The task is to find the pressure that brings the volume per atom of H6C12S4N2Cl2O (P-1) to 10.58 Å³, within 0.10 Å³, with rVV10 calculations in the unnamed plane-wave code. No settings other than 0, 1.5, 3 and 6 GPa were accessible to the calculations.

The initial run at 0 GPa yields 12.71 Å³. The result is too high, and because pressure lowers the volume per atom, the search moves to 1.5 GPa, where the value is 11.84 Å³. By a linear estimate from the last two runs, the target lies at about 3.7 GPa. The nearest setting, 3 GPa, yields 11.30 Å³. A linear estimate from the last two runs puts the target near 5.0 GPa. The closest setting available is 6 GPa, which gives 10.58 Å³. This lies within the tolerance, and the search ends after four runs.

In order of execution, the runs are as follows.

| pressure (GPa) | volume per atom (Å³) |
|---|---|
| 0 | 12.71 |
| 1.5 | 11.84 |
| 3 | 11.30 |
| 6 | 10.58 |